Out of 11 crystals of space group P3m1, we wanted the one whose volume per atom is 10.61 Å³, give or take 0.70 Å³. Each candidate was calculated in turn with PET-OMat-S, using UPET.

The table below gives the mean atomic mass of each candidate, which was known in advance.

| candidate | mean atomic mass (u) |
|---|---|
| GaB3P2N2 | 24.01 |
| InBSb2 | 92.29 |
| NiPdRuSi6 | 48.30 |
| Mg3Cu3SeS5 | 41.90 |
| Zr4Ta2CN5 | 67.40 |
| In4Sb3P | 106.94 |
| Ga2InSb2P | 88.13 |
| InAgSn | 113.80 |
| YGa4InN6 | 47.22 |
| AlPt | 111.03 |
| NaMgGa2Ge2 | 55.33 |

For crystals of space group P3m1, earlier results suggest a trend: the mean atomic mass and the volume per atom tend to rise together, so those with a higher mean atomic mass mostly have a larger volume per atom. This guides which one to pick.

1. Starting with In4Sb3P, the calculated volume per atom is 33.97 Å³.
2. This is more than the target, which points toward a lower mean atomic mass. GaB3P2N2, with 24.01 u, gives 10.34 Å³.

That is close enough to 10.61 Å³, so the search stops with this crystal.